We search for the biaxial strain in the (0001) plane that brings the volume per atom of GaInO3 (R-3) to 11.013 Å³ within 0.020 Å³, using PBEsol in VASP. Runs are available at -1.6, -0.8, 0, +0.8 and +1.6 % and at no other setting.

Our first run uses 0 % and returns 11.196 Å³. With the value too high, the study turns to the side that the physics favours, because stretching a crystal usually gives it more volume. It runs -0.8 % and obtains 11.099 Å³. Drawing a straight line through the last two results places the target near -1.51 %. We take -1.6 %, the nearest setting we can use, and obtain 11.000 Å³. With this the search reaches 11.013 Å³ within the tolerance and stops.